### Search for a target maximum zone-centre phonon frequency without LO shift among crystals of space group P-3m1

This entry documents a search among 12 crystals of space group P-3m1 for a maximum zone-centre phonon frequency without LO shift of 210.99 cm⁻¹ (tolerance 10.00 cm⁻¹), evaluating candidates individually with PET-OMat-S in UPET 0.3.1. The table below lists, for each candidate, the bulk modulus obtained in earlier calculations.

```
candidate  bulk modulus (GPa)
Y2InN3                    151
Ba2MgS3                    48
NbAl2Ru3                  215
ZrCo2Si6                  137
Mn3HgTe4                   14
NiCu3Pt2                  185
InAuSn2                    30
ScMn2Sb2                   37
Zr2CrCN2                  242
HfTiN2                    232
Gd2O3                     137
Ni2Ge3                    111
```

The search draws on a tendency seen in earlier results for crystals of space group P-3m1, where those with a higher bulk modulus mostly also have a higher maximum zone-centre phonon frequency without LO shift.

The search starts with InAuSn2, which gives 126.52 cm⁻¹.

This result is too low. A crystal with a higher bulk modulus is therefore next. This is Ba2MgS3, with a bulk modulus of 48 GPa. It gives 280.08 cm⁻¹.

A linear estimate from the last two results places the target near a bulk modulus of 40 GPa. The closest remaining candidate is ScMn2Sb2, at 37 GPa, which yields 208.29 cm⁻¹.

The search therefore ends with this crystal, having required three runs in total.